## Search over biaxial strain in the (001) plane for the volume per atom of Cu2SnS3 (Cc)

Target: volume per atom of 19.64 Å³ for Cu2SnS3 (Cc), within 0.06 Å³. Setting to vary: biaxial strain in the (001) plane. Calculations with r2SCAN in VASP 6.6.1. The available settings are -2.4, -1.2, 0, +1.2 and +2.4 %. Nothing in between can be run.

Initial setting 0 %. Got 19.97 Å³.

Value too high at this point. Stretching a crystal usually gives it more volume, so we try −2.4 % next. The run gives 19.38 Å³.

From a straight line through the last two results: about −1.3 %. Nearest setting, −1.2 %, gives 19.67 Å³.

That is within the tolerance. We stop here.

All runs so far, in the order they were made:

```
strain (%)  volume per atom (Å³)
0                          19.97
−2.4                       19.38
−1.2                       19.67
```